The search described below seeks the biaxial strain in the (010) plane at which Si2GeO6 (C2) has a density of 2.96 g/cm³, within 0.01 g/cm³, with every run done with PBE in the unnamed code. Runs are available at -1.6, -0.8, 0, +0.8 and +1.6 % and at no other settings, which means the setting in question can only be one of these.

A first calculation at 0 % yields 3.04 g/cm³.

It is known that stretching a crystal usually lowers its density. With the current value too high, this pointed the search toward +1.6 %, and the run there gave 2.96 g/cm³.

This satisfies the tolerance, and the search is complete.